Adjusting the pressure to bring K2Hg2BiSb (P-6m2) to a target volume per atom

K2Hg2BiSb (P-6m2): which pressure gives a volume per atom of 33.20 Å³, to within 0.30 Å³? Calculations with PBEsol in GPAW should answer this. We are restricted to 0, 1, 2 and 3 GPa. Any other setting cannot be run.

The first calculation, at 3 GPa, comes out at 29.89 Å³.

As the value is too low and pressure lowers the volume per atom, the search moves to 1 GPa. This gives 32.99 Å³. That meets the target of 33.20 Å³ within tolerance. No further runs needed.